## Worked exercise: searching crystals of four elements for a given effective hole mass

We are given 9 crystals of four elements. We look for one whose effective hole mass equals 1.92 mₑ to within 0.07 mₑ. Each candidate is calculated separately with r2SCAN in the unnamed code. Before these calculations, all structures had been relaxed with LDA.

We already know the minimum direct gap for every candidate from earlier calculations. They are collected in the following table.

| candidate | structure | minimum direct gap (eV) |
|---|---|---|
| LaNb2AlO8 | C2 | 3.749 |
| Be2Cd2HgTe5 | R3m | 1.066 |
| LaScNb2O8 | C2 | 3.910 |
| LaLuNb2O8 | C2 | 4.195 |
| LaYNb2O8 | C2 | 4.232 |
| Zn3BeCd4Te8 | Pm | 1.687 |
| ZnCd2Te2Se | Imm2 | 1.255 |
| Ga2In3As2P3 | Imm2 | 1.020 |
| Y2ScGaN4 | R-3m | 1.764 |

For crystals of four elements, earlier results link the minimum direct gap to the effective hole mass. A larger minimum direct gap mostly comes with a larger effective hole mass. The search follows this trend.

1. The first candidate is Ga2In3As2P3. Its effective hole mass comes out as 0.16 mₑ.
2. Too low. Next comes LaLuNb2O8, with a larger minimum direct gap of 4.195 eV. It yields 1.80 mₑ.
3. This is too low. So we choose a crystal with a larger minimum direct gap: LaYNb2O8, with 4.232 eV. It gives 1.87 mₑ.

The result agrees with the target 1.92 mₑ within the tolerance. The search ends with this crystal after three runs.